The runs below search for the biaxial strain in the (100) plane that gives Al7GaSb4As4 (Cm) a minimum direct gap of 0.375 eV, allowing 0.010 eV either way. They were done with PBEsol in GPAW. The settings covered by the runs are -1.5, 0, +1.5 and +3 %. No other settings can be checked with this data.

The first setting tried is 0 %, and the result is 0.457 eV. Since the value is too high and the direction is not yet known, a second run is made at +1.5 %. The result is 0.377 eV. Since this falls within the tolerance, the search is complete.